Which share of Te replaced by Se gives TaCu3Te4 (P-43m) a volume per atom of 25.334 Å³, within 0.200 Å³? We answer this with PBEsol calculations in CP2K. We restrict the search to 0, 25, 75 and 100 %, since these are the only settings at which a run is possible.

The first run, at 25 %, gives 24.874 Å³. That is too low, and one run does not show which way to go, so we try 100 %. It gives 22.177 Å³. The last step goes the wrong way, so we try 0 %, on the other side. It gives 25.706 Å³. We find no setting within the tolerance. The results for 0 % and 25 % enclose the target, 25.334 Å³, and 0 % lies closest at 25.706 Å³. Drawing a straight line between the two, we estimate the target at about 11 %.